## Search for the biaxial strain in the (001) plane at which WMo3N2 (Imm2) reaches a set density of states near the Fermi level

The question is at which biaxial strain in the (001) plane the density of states near the Fermi level of WMo3N2 (Imm2) reaches 0.62 states/eV per atom, within 0.01 states/eV per atom. I answer it with PBEsol calculations in VASP 6.6.1. The set of settings I can compute is fixed to -1.5, 0, +1.5 and +3 %, and no other setting can be checked.

I start at 0 %. The result is 0.54 states/eV per atom.

With the value below the target and only one run done, I probe at +3 %. The result is 0.64 states/eV per atom.

The results at 0 % and +3 % bracket the target. Next I take +1.5 %, between the two, with a result of 0.62 states/eV per atom.

This is within the tolerance, so I stop here.